The question was which of 14 single layers comes to an electron affinity of 1.9 eV, within 0.1 eV. I calculated the electron affinity one candidate at a time with PBE+D3 in GPAW 26.7.0. Each candidate's band gap was already available from earlier calculations, and the table below lists them.

```
candidate  band gap (eV)
GaSe                 1.9
InSe                 1.5
GaN                  1.9
AlBN2                3.3
SnI2                 2.1
Sb2TeSe2             0.8
SnSe2                0.8
AlN                  2.9
GaS                  2.4
BN                   4.7
AlBSb2               0.6
GaTe                 1.5
BiSbTe3              0.8
PbI2                 2.5
```

For single layers, earlier results show the band gap and electron affinity mostly move in opposite directions: where the band gap is larger, the electron affinity is mostly smaller. That guided the choice.

My first choice was PbI2, and its electron affinity turned out to be 3.8 eV.

To bring the value down, the next candidate needed a larger band gap, so I took BN (4.7 eV), which gave 1.2 eV.

The value fell short, so I went on to AlBN2, whose band gap of 3.3 eV is smaller. It came out at 2.0 eV.

That matches 1.9 eV, so this crystal is the one the search was after.